One candidate at a time, the minimum direct gap of 8 crystals that contain hafnium is calculated with BLYP in Quantum ESPRESSO 7.5 until one comes to 1.003 eV within 0.100 eV. The geometries used were relaxed with r2SCAN in advance. Known values of mean atomic mass for all candidates are as follows.

```
candidate   structure  mean atomic mass (u)
ZrHfTi2O8          Cm                  41.1
HfSiS4       I4_1/amd                  55.8
BaHfSi3O9       P-6c2                  38.9
HfO2           P2_1/c                  70.2
Hf2Si3C5         P3m1                  50.1
HfSiO4       I4_1/amd                  45.1
HfSiSe4      I4_1/amd                  87.1
ZrHfTiGeO8        I-4                  43.2
```

The choice is guided by earlier results for crystals that contain hafnium: where the mean atomic mass is higher, the minimum direct gap is mostly smaller.

1. The first candidate is HfSiS4, with a minimum direct gap of 1.912 eV.
2. Too high, so the search moves to a higher mean atomic mass and takes HfO2, with 70.2 u. The result is 4.237 eV.
3. The result for HfO2 moved away from the target, against the rule of thumb, so the mean atomic mass is not all that counts. The search continues. As the value is above the target, HfSiSe4 is chosen next for its higher mean atomic mass of 87.1 u. It yields 0.974 eV.

Close enough to 1.003 eV, so this crystal is the one looked for.